Which of the cadmium-doped crystals has the wanted maximum gap near the Fermi level

Goal: a maximum gap near the Fermi level of 0.36 eV, within 0.08 eV, among 11 cadmium-doped crystals. The maximum gap near the Fermi level comes from PBE calculations in the unnamed code, one candidate at a time.

For each candidate, the table below lists the change in volume per atom from earlier calculations.

| candidate | crystal structure | defect | change in volume (%) |
|---|---|---|---|
| EuY2Se4 | I-42d | Cd-doped, cell of 28 atoms | 0.643 |
| MnS | R-3m | Cd-doped, cell of 28 atoms | 2.026 |
| Y3In2N5 | R-3m | Cd-doped, cell of 30 atoms | 0.515 |
| Al2GaInAsP3 | Cm | Cd-doped, cell of 48 atoms | 0.818 |
| HfZn2SnO6 | R3 | Cd-doped, cell of 40 atoms | 1.120 |
| GaAlP2 | P-4m2 | Cd-doped, cell of 32 atoms | 1.270 |
| TlI | I4/mmm | Cd-doped, +1% biaxial strain in the (001) plane, cell of 32 atoms | −0.701 |
| Ga2MoO6 | P4_2/mnm | Cd-doped, cell of 36 atoms | 4.285 |
| TlBiTe2 | R-3m | Cd-doped, cell of 28 atoms | −2.179 |
| Li2TaNbO6 | R3 | Cd-doped, cell of 40 atoms | 2.770 |
| ScGaO3 | Cm | Cd-doped, cell of 30 atoms | 2.135 |

For cadmium-doped crystals, those whose change in volume per atom is larger have mostly had a maximum gap near the Fermi level that is larger as well, according to earlier results. That guides which candidate comes next.

First candidate: Cd-doped Ga2MoO6, with a maximum gap near the Fermi level of 0.92 eV. Above target. The next choice is Cd-doped Li2TaNbO6, with a smaller change in volume per atom of 2.770 %, giving 3.12 eV. The result for Cd-doped Li2TaNbO6 goes against the guide, so change in volume per atom cannot be the only factor. The search continues from here. Since the value is too high, a smaller change in volume per atom is needed. Cd-doped TlBiTe2 has −2.179 % and gives 0.38 eV. So this is the crystal that fits the target of 0.36 eV. The search ends after three runs.